Calculations with r2SCAN+rVV10, performed in VASP 6.6.1, are used to find the pressure at which Rb2S (antifluorite) has a band gap of 2.58 eV, allowing a deviation of 0.02 eV. Calculations are available only at the settings 0, 2, 4 and 6 GPa.

The initial run is made at 2 GPa and gives 2.46 eV. The first result falls short of the target. To learn which way the value changes, a second run is made at 4 GPa, and it yields 2.58 eV. Since this value is within the tolerance of the target value, no further runs are needed.